Finding the strain along [1-100] under uniaxial stress at which Rh3Te8 (R-3) reaches a given volume per atom

Using PET-OMat-S in UPET 0.3.1, we search for the strain along [1-100] under uniaxial stress at which the volume per atom of Rh3Te8 (R-3) lies within 0.010 Å³ of 24.988 Å³. Runs are available only at -2.25, -1.5, -0.75 and 0 %, and no intermediate settings may be used.

We begin at −0.75 % and obtain 25.082 Å³.

At this stage the value is too high. It is known that stretching a crystal usually gives it more volume, and so the setting −1.5 % should bring the value closer to the target. The run gives 24.992 Å³.

That is close enough to 24.988 Å³ to meet the tolerance, and the search is therefore finished.